Tuning the ionisation energy of GaAs (wurtzite) by thickness of a film with (10-10) faces

The question is at which thickness of a film with (10-10) faces the ionisation energy of GaAs (wurtzite) reaches 5.088 eV, within 0.010 eV. We answer it with LDA calculations in GPAW. Keep in mind that calculations are possible at 3.4, 6.9, 10.3 and 13.7 Å and at no other settings.

The starting point is 6.9 Å, with a result of 5.161 eV.

Too high. To learn the direction, we make a second run at 10.3 Å, which yields 5.092 eV.

That is close enough to the target, and no further run is needed.